**SnO2 (P4_2/mnm): setting the mean nearest-neighbour distance by thickness of a film with (100) faces**

The question is which thickness of a film with (100) faces brings the mean nearest-neighbour distance of SnO2 (P4_2/mnm) to 2.059 Å, within 0.001 Å. Calculations with CHGNet 0.3.0 in the chgnet package answer it. Runs are possible only at 4.8, 7.2, 9.5 and 11.9 Å.

The search starts at 11.9 Å. The result is 2.065 Å.

The first setting lay at the edge of the range. The resulting value was too high. The search could only continue in one direction. It continued with 7.2 Å. The value there is 2.053 Å.

The runs at 7.2 Å and 11.9 Å bracket the target. So 9.5 Å, in between, comes next. It gives 2.059 Å.

The value falls inside the tolerance. The search took three runs in all.